This search covers 9 crystals of space group C2/m that contain nitrogen and looks for an effective hole mass of 0.635 mₑ within 0.010 mₑ, using r2SCAN as implemented in VASP 6.6.1 for one candidate after another. The atomic positions and cell shapes used here were obtained earlier with PBEsol. For each candidate, the minimum direct gap is known from earlier calculations and is given in the following table.

```
candidate  minimum direct gap (eV)
ScAlN2                         2.2
YSc2Al3N6                      2.3
GaAlN2                         3.0
YAlN2                          2.1
YSc6InN8                       0.8
Sc6GaInN8                      1.0
Y2Sc3N5                        0.9
ScBiN2                         1.0
YGaInN3                        1.3
```

A useful guide for crystals of space group C2/m that contain nitrogen: in earlier results, a larger minimum direct gap mostly came with a larger effective hole mass. We choose candidates with this in mind.

Our first calculation is for Sc6GaInN8: 0.389 mₑ.

To bring the value up we choose a larger minimum direct gap: GaAlN2 has 3.0 eV and gives 0.639 mₑ.

That is within the tolerance, so this is the crystal we were looking for.